Dependence of the surface energy of CoNi2Si6 (Immm) on thickness of a film with (001) faces

The question addressed was at what thickness of a film with (001) faces the surface energy of CoNi2Si6 (Immm) would be 1.295 J/m², with a tolerance of 0.001 J/m². It was answered by a series of PBE calculations in Quantum ESPRESSO. The calculations were restricted to 5.7, 11.4, 17.1 and 22.9 Å, and no other settings were available.

The initial setting was 22.9 Å, for which 1.288 J/m² was obtained. Since the first run already lay at an end of the range and fell below the target, the remaining choices lay on a single side. The search moved to 17.1 Å, where the result was 1.293 J/m². The change was in the right direction but insufficient, so the setting was moved on to 5.7 Å, which gave 1.445 J/m². The target lay between the results at 5.7 Å and 17.1 Å, so the next run was made at 11.4 Å, between the two. It gave 1.295 J/m². As this was within the tolerance, the search stopped at that point.